At which share of W replaced by Ta does the density of PtW3 (Pm-3n) reach 18.432 g/cm³, within 0.090 g/cm³? We answer this with EAM calculations in LAMMPS. Only the settings 0, 16.7, 66.7, 83.3 and 100 % are available, so the search is limited to these values.

The search opens with a run at 100 %, which gives 16.907 g/cm³. The value from the first run, made at the extreme setting, is too low. With only one direction left, we take 83.3 % next. The result is 17.264 g/cm³. A linear estimate based on the last two runs gives 29 %. Next is 16.7 %, the closest available setting, with a result of 18.461 g/cm³. That is within the tolerance, and the search ends after three runs.